Finding the biaxial strain in the (001) plane that gives Zn4TeS3 (Cm) the wanted density

The question is simple to state: what biaxial strain in the (001) plane gives Zn4TeS3 (Cm) a density of 4.650 g/cm³, to within 0.008 g/cm³? Calculations with r2SCAN in VASP provide the answer. The settings at which I am able to carry out runs are -3, -2, -1 and 0 %.

The first run, at −3 %, gives 4.810 g/cm³.

My result is too high at this point. Since stretching a crystal usually lowers its density, the next setting should be −1 %. It gives 4.701 g/cm³.

A linear estimate based on the last two runs gives about −0.1 %. Since 0 % is the nearest setting available, I run it and find 4.649 g/cm³.

This is within the tolerance, so the search ends here.